### Lattice parameter a of TaNbN2 (Pmm2) as a function of pressure

The target is a lattice parameter a of 2.8501 Å for TaNbN2 (Pmm2), to within 0.0007 Å. The setting varied is pressure, and each run uses PBEsol in Quantum ESPRESSO. Runs exist for 0, 1.5, 3 and 6 GPa only.

The search begins at 0 GPa, with a result of 2.8634 Å. At this point the value is too high. From physics, pressure usually shortens the lattice parameters, so 1.5 GPa comes next, with a result of 2.8599 Å. On a straight line through the previous two results the target falls at about 5.7 GPa. Running at 6 GPa, the nearest setting, gives 2.8498 Å. After three runs, the setting 6 GPa meets the target of 2.8501 Å with a result of 2.8498 Å.